The task is to locate the biaxial strain in the (001) plane at which InSb3Te4Se2 (Cm) reaches a volume per atom of 28.87 Å³, with a tolerance of 0.07 Å³. Calculations were done with MACE-MPA-0+D3(BJ) in MACE. Only the following settings can be checked: -3.6, -2.4, -1.2 and 0 %.

The first run, at 0 %, gives 29.59 Å³. At this stage the value is too high. Given that stretching a crystal usually gives it more volume, -2.4 % is the setting to try. It returns 29.06 Å³. A straight line through the last two runs reaches the target at about -3.3 %. The nearest available setting is -3.6 %, which gives 28.72 Å³. For the neighbouring settings -3.6 % and -2.4 %, the results sit on either side of 28.87 Å³, but neither lies within tolerance. The search closes here without a match. Nearest is -3.6 % at 28.72 Å³, and linear interpolation suggests about -3.1 %.